## Finding the thickness of a film with (11-20) faces that gives NaLi5P2 (P3m1) a chosen minimum direct gap

Our task is to find the thickness of a film with (11-20) faces at which NaLi5P2 (P3m1) has a minimum direct gap of 1.856 eV, within 0.030 eV. Calculations with HSE06, run in VASP 6.6.1, will answer it. Before these calculations, the structures were relaxed with a different method, PBEsol. We can carry out runs at 4.3, 6.5, 8.6 and 10.8 Å and at no other settings.

At 8.6 Å, the starting point, the result is 1.672 eV. This is too low, and a single run does not tell us which way to go. A second run at 6.5 Å gives 1.549 eV. That step moved us away from the target. We therefore try 10.8 Å, on the other side, and obtain 1.837 eV. This meets the tolerance, and no further runs are needed.

To keep track of the procedure, the table below shows every run in turn, from the first to the last.

```
thickness (Å)	minimum direct gap (eV)
8.6	1.672
6.5	1.549
10.8	1.837
```